The task is to find the biaxial strain in the (110) plane at which KNaNiF4 (I4mm) has a strain normal to the plane of 1.800 %, to within 0.200 %. The calculations use PBE in VASP. The runs were limited to -2, -1, +1 and +2 %, and any answer has to be chosen from among these settings.

The search starts at -1 %, and the value there is 0.904 %. Because a crystal that is stretched in a plane usually gets thinner across it, a result that is too low tells us which side to search on. The next run uses -2 % and gives 1.853 %. With 1.853 % at -2 %, the target is met, and we stop after two runs. For reference, interpolating between the runs gives about -1.94 % as the setting for exactly 1.800 %.